We look for the biaxial strain in the (10-10) plane at which Be (hcp) has a density of 1.96 g/cm³. A deviation of up to 0.01 g/cm³ is accepted. Each run is a PBEsol calculation with the unnamed code. Runs are only possible at -1.5, -0.75, 0, +0.75 and +1.5 %.

Run 1 is at 0 % and gives 1.91 g/cm³.

The search stands at a value that is too low. It is known that stretching a crystal usually lowers its density. Following that, the next setting is -0.75 %. It gives 1.94 g/cm³.

A straight line through the last two runs reaches the target at about -1.25 %. The nearest available setting is -1.5 %, which gives 1.96 g/cm³.

This value is close enough to the target of 1.96 g/cm³. The search took three runs.